## Finding the pressure at which SrHfAl2O6 (R32) reaches a target mean nearest-neighbour distance

To find the pressure at which the mean nearest-neighbour distance of SrHfAl2O6 (R32) is 1.92 Å, within 0.01 Å, I ran a series of calculations with SevenNet-l3i5 in SevenNet 0.13.0. Bear in mind that the calculations can be set up at 0, 4, 8 and 16 GPa and at no other settings.

My starting point was 4 GPa, and the result there was 1.95 Å.

Since the value was too high and pressure usually brings the atoms closer together, the sensible next step was 16 GPa. It gave 1.92 Å. Since this lies within the tolerance, the search was complete after two runs.